Calculations with PBEsol in VASP are used to find at which strain along [0001] under uniaxial stress the volume per atom of In2S3 (R-3c) equals 22.12 Å³, within 0.01 Å³. Calculations are available only at -0.75, 0, +0.75 and +1.5 %.

The calculation at 0 %, the first in the series, gives 21.97 Å³. The value found up to this point is too low. Stretching a crystal usually gives it more volume, so the search moves to +0.75 %, where the result is 22.05 Å³.

A straight line through the last two runs reaches the target at about +1.41 %. The nearest available setting is +1.5 %, which gives 22.12 Å³. The result is within the tolerance, and with that the search is complete after three runs.